We look for a crystal with a volume per atom of 19.5 Å³, within 0.8 Å³, among 15 crystals of space group P3m1. Candidates are calculated one at a time with r2SCAN, using VASP.

Below is a table of the candidates and their known mean atomic mass.

| candidate | mean atomic mass (u) |
|---|---|
| MgHg5Se3S3 | 113.36 |
| Cd3HgTeSe3 | 112.79 |
| Cd8Te3Se4S | 101.88 |
| Si5Ge5C2 | 43.97 |
| Sc3Al2BN6 | 23.64 |
| TaWC2 | 97.20 |
| HfTiNb2C2N2 | 58.03 |
| HfSi3O8 | 32.56 |
| In5Ni2Ag2Bi | 111.62 |
| Ge5C | 62.53 |
| CaZn2O3 | 36.47 |
| TiCoN2 | 33.70 |
| Si3GeSn2 | 65.72 |
| YBiO3 | 69.18 |
| SiGeSn | 73.14 |

Earlier results for crystals of space group P3m1 show that those with a higher mean atomic mass mostly have a larger volume per atom. This guides the choice of candidates.

First, TiCoN2 is calculated, giving 9.8 Å³.

Since the value is too low, the next choice is SiGeSn, with a higher mean atomic mass of 73.14 u. The result is 25.7 Å³.

A linear estimate from the last two results places the target near a mean atomic mass of 57.76 u. The closest remaining candidate is HfTiNb2C2N2 (58.03 u), which gives 10.9 Å³.

A straight line through the last two results puts the target at a mean atomic mass of about 66.81 u. Of the candidates left, Si3GeSn2 comes nearest, at 65.72 u, and it gives 24.9 Å³.

From the last two results, a straight line reaches the target at a mean atomic mass of roughly 62.75 u. The remaining candidate closest to this is Ge5C, at 62.53 u, and it gives 19.2 Å³.

This crystal meets the requirement, and the search ends here.